Among 13 crystals of space group P3m1, one with a band gap of 2.57 eV (tolerance 0.10 eV) is sought. The band gap is calculated candidate by candidate using G0W0@PBEsol in VASP. All structures used here had previously been relaxed with PBEsol. Known values of mean atomic mass for the candidates are as follows.

<table>
<tr><th>candidate</th><th>mean atomic mass (u)</th></tr>
<tr><td>Al2InSb2As</td><td>81.2</td></tr>
<tr><td>LaAlO3</td><td>42.8</td></tr>
<tr><td>MgCd3Se2S2</td><td>72.9</td></tr>
<tr><td>LaScO3</td><td>46.4</td></tr>
<tr><td>ScAl2InN4</td><td>33.7</td></tr>
<tr><td>AlIn3N4</td><td>53.4</td></tr>
<tr><td>ScCuS2</td><td>43.2</td></tr>
<tr><td>ScAlIn2N4</td><td>44.7</td></tr>
<tr><td>MgZn2O3</td><td>33.8</td></tr>
<tr><td>AlGa2As3</td><td>65.2</td></tr>
<tr><td>MgZn2Se3</td><td>65.3</td></tr>
<tr><td>AlBPN</td><td>20.7</td></tr>
<tr><td>MgZn3O4</td><td>35.6</td></tr>
</table>

In earlier results for crystals of space group P3m1, those with a higher mean atomic mass have mostly had a smaller band gap. This trend, which holds for crystals of space group P3m1, is used to guide the choice.

The search starts with ScAl2InN4, which gives 2.79 eV. The value is above the target. The next candidate has a higher mean atomic mass: MgZn3O4, at 35.6 u, which gives 2.54 eV. The search is complete after two runs, as this is the crystal sought.